Which thickness of a film with (100) faces gives CoPd (Pmmn) the wanted mean nearest-neighbour distance

The target is a mean nearest-neighbour distance of 2.413 Å for CoPd (Pmmn), within 0.001 Å, and the setting to find is the thickness of a film with (100) faces. The runs used PBEsol in VASP. The setup allows runs at 5.3, 6.6, 7.9 and 9.2 Å and at no other settings.

Starting at 7.9 Å gives 2.429 Å. Too high. One point does not tell which way to move, so the next run is at 6.6 Å and gives 2.426 Å. Still short of the target in the right direction. A run at 5.3 Å, further on, gives 2.414 Å. That is within the tolerance of the target, so the search ends here.

The runs above, in the order they were done:

```
thickness (Å)  mean nearest-neighbour distance (Å)
7.9                                          2.429
6.6                                          2.426
5.3                                          2.414
```